**The mean nearest-neighbour distance of TaNbWMoN4 (Pmm2) as a function of shear strain between [100] and [010]**

We seek the shear strain between [100] and [010] for which the calculated mean nearest-neighbour distance of TaNbWMoN4 (Pmm2) equals 2.1974 Å within 0.0020 Å. All runs use CHGNet 0.3.0 in the chgnet package. Calculations are available only at the following settings: 0, +1.5, +3 and +4.5 %.

A first calculation at +3 % gives 2.1763 Å. The result falls short of the target, but from one run alone the direction of change is unknown. A second run at 0 % gives 2.1987 Å. This agrees with the target of 2.1974 Å to within the tolerance, which ends the search after two runs.